The task: find the pressure at which B6P (R-3m) has a basal-plane lattice thermal conductivity at 300 K of 266.0 W/(m K), to within 3.0 W/(m K). We compute with PBEsol in GPAW. The set of possible settings consists of 0, 5, 10 and 15 GPa and nothing in between.

At 0 GPa, the first calculation yields 208.1 W/(m K).

Since the first run sits at the end of the range and falls short, the next step goes the only way left. We try 5 GPa and obtain 230.4 W/(m K).

A straight line through the last two runs reaches the target at about 13.0 GPa. The nearest available setting, 15 GPa, gives 267.2 W/(m K).

The result meets the target 266.0 W/(m K) within the tolerance, and we stop here after three runs.